Which of 12 crystals that contain aluminium has an effective hole mass of 2.69 mₑ, within 0.04 mₑ? The effective hole mass is calculated for one candidate at a time, with PBE in ABINIT. The geometries come from an earlier relaxation with PBEsol.

For each candidate, the band gap was calculated earlier. These values appear below.

```
candidate  structure  band gap (eV)
Al6AsP5         P3m1           1.29
AlGa2P3         P3m1           1.58
Al2InP3         P3m1           1.29
Al4As3P        P-43m           1.35
Al2AsP           R3m           1.38
Y3AlO6            Cm           3.89
Al2SbAs        P-4m2           0.71
Sc2AlGaO6      P-6m2           3.30
Al5Ga3N8          Cm           3.29
GaAl3N4        P-43m           3.45
AlGaHgS4         I-4           1.88
AlGaInP3        P3m1           1.14
```

For crystals that contain aluminium, earlier results link a larger band gap with a larger effective hole mass in most cases. The choice of the next candidate followed this rule.

Al6AsP5 is calculated first. Its effective hole mass comes out as 0.39 mₑ. The result is too low. The next crystal, Y3AlO6, has a larger band gap of 3.89 eV. It yields 2.70 mₑ. This is the crystal that was looked for. No further crystals were checked.